# Hunting through crystals that contain germanium for a target band gap

I had 13 crystals that contain germanium and wanted one with a band gap of 1.282 eV, give or take 0.100 eV. Using optB88-vdW in SIESTA, I calculated the band gap for one candidate after another. The geometries were relaxed beforehand, using PBE. Here is the mean atomic mass of each candidate, known in advance:

```
candidate   structure  mean atomic mass (u)
Ca2GeSn          Amm2                 67.87
Si2GeC3          P3m1                 27.47
GeSe2            Fdd2                 76.86
SiGeTeS3           P2                 54.08
SiGe5            Imm2                 65.21
SiGeO4         C222_1                 27.45
SiGeN2O            Cc                 28.95
SiGeO4           Cmmm                 27.45
Mg3CdGe4O8         Pm                 37.74
LaAlGe         I4_1md                 79.51
CoIrSiGe         P2_1                 87.97
GeSeS              Cc                 61.22
YNbBe2SiGe      P-3m1                 50.09
```

Earlier results offer a useful hint for crystals that contain germanium. Those with a higher mean atomic mass mostly have a smaller band gap, so I chose with that in mind.

I began with Ca2GeSn and got 0.000 eV. The value is too low, so the next candidate has a lower mean atomic mass: YNbBe2SiGe, at 50.09 u, giving 0.000 eV. The result is below the target, so I picked SiGeN2O, whose mean atomic mass is lower at 28.95 u. It gives 3.686 eV. Drawing a straight line through the last two results, I expect the target near a mean atomic mass of 42.74 u. The closest candidate left is Mg3CdGe4O8, at 37.74 u, which gives 1.342 eV. That meets the target of 1.282 eV, so this crystal is the one.